Aim: the biaxial strain in the (0001) plane that brings the band gap of Si4GeC5 (P3m1) to 1.31 eV, within 0.01 eV. Method: PBEsol in VASP. My calculations are restricted to the settings -0.5, 0, +0.5 and +1 %, so I cannot evaluate any value in between.

My first calculation is at 0 %, with a result of 1.28 eV. The value is below the target, and one run does not show the direction. A second run at +0.5 % gives 1.31 eV. The result lies within the tolerance. I end the search after two runs.